The task: among 14 crystals that contain calcium, find a crystal with an effective electron mass of 0.175 mₑ, within 0.030 mₑ. SIESTA 5.4.2 with PBEsol calculates one candidate after another. r2SCAN provides the relaxed crystal structures that these calculations start from.

The following table collects the band gap of the candidates, as earlier calculations give it.

```
candidate            band gap (eV)
Ca2HgB2O6 (R-3m)              1.35
BaCaZrHfO6 (I-4)              3.77
Sr2CaHf3O9 (P4/mmm)           3.60
CaLa2Se4 (I-42d)              1.80
BaCaSn2O6 (P4/mmm)            0.91
Ca4HfN4 (P-1)                 1.24
CaMg2WO6 (P2_1/c)             2.91
SrCaZr2O6 (P4/mmm)            3.18
Ca3SiSe (Imma)                0.43
CaAl2SnO6 (R32)               1.10
CaZrO3 (Cm)                   2.98
Ca2ZrHfO6 (P4/mmm)            3.32
BaCaTi2O6 (P4/mmm)            1.76
Ca4BiAsO (Cmcm)               1.01
```

The choice follows a trend from earlier results for crystals that contain calcium: those with a larger band gap mostly have a larger effective electron mass.

A first calculation for CaZrO3 yields 1.170 mₑ.

A smaller band gap should bring the value down, so we try BaCaSn2O6 (0.91 eV) and find 0.167 mₑ.

So the search ends here, with the crystal it looks for.